The study seeks the thickness of a film with (11-20) faces at which MgO (P6_3/mmc) has a minimum direct gap of 4.546 eV, within 0.004 eV. We run HSE06@PBE in GPAW to find it. The structures come from a prior relaxation with PBEsol. Runs are available at 5.2, 7, 8.7 and 10.5 Å and at no other setting.

We start at 10.5 Å and obtain 4.632 eV. With the first run at an end setting already too high, the search continues in the one direction left open. It tries 7 Å and obtains 4.591 eV. The value moves toward the target without reaching it, so the next run goes further, to 5.2 Å, and yields 4.545 eV. The value is close enough to the target, so the search concludes after three runs.